## Search over pressure for a chosen volume per atom of ScInGe2Te5 (P3m1)

Runs with rev-vdW-DF2 in Quantum ESPRESSO 7.5 are used to find the pressure at which ScInGe2Te5 (P3m1) reaches a volume per atom of 26.62 Å³. A deviation of up to 0.10 Å³ is accepted. Calculations are available only at 0, 1, 2 and 4 GPa.

A first calculation at 0 GPa yields 29.15 Å³. A result that is too high calls for a change of setting. The change is chosen because pressure lowers the volume per atom. 2 GPa is taken next. It yields 27.68 Å³.

A linear estimate gives about 3.4 GPa. The run is made at 4 GPa, as close as the settings allow. The result is 26.61 Å³. The result matches the target of 26.62 Å³ within the tolerance. No further run is needed.